To locate the pressure giving a change in volume per atom of -1.31 % (within 0.20 %) for Rb2HgF4 (I4/mmm), a series of PET-OMAD-S calculations was run in UPET. The grid of settings comprised 0.5, 1, 1.5 and 2 GPa only.

The initial setting was 1.5 GPa, giving -3.79 %. The result fell short of the target. With only one point available, the direction of change was unknown, and a further run at 1 GPa gave -2.63 %. The straight line through the previous two runs crossed the target at about 0.43 GPa. At 0.5 GPa, the setting nearest to this, the value was -1.38 %. This lay close enough to the target of -1.31 %, and the search stopped after three runs.